## Which share of Al replaced by In gives AlP (zinc blende) the wanted volume per atom

The question for AlP (zinc blende) is which share of Al replaced by In gives a volume per atom of 21.1 Å³ within 0.3 Å³. Runs with PBE in VASP settle it. The available runs cover 0, 25, 50, 75 and 100 % and no other settings.

We start at 50 % and obtain 23.4 Å³. The first value is too high, and one point gives no direction. The run at 75 % returns 24.9 Å³.

A straight line through the last two runs reaches the target at about 12 %. The nearest available setting is 0 %, which gives 20.9 Å³. This is within the tolerance, so the search stops here.

Below, the runs described above are listed in the sequence in which they were made.

| share replaced (%) | volume per atom (Å³) |
|---|---|
| 50 | 23.4 |
| 75 | 24.9 |
| 0 | 20.9 |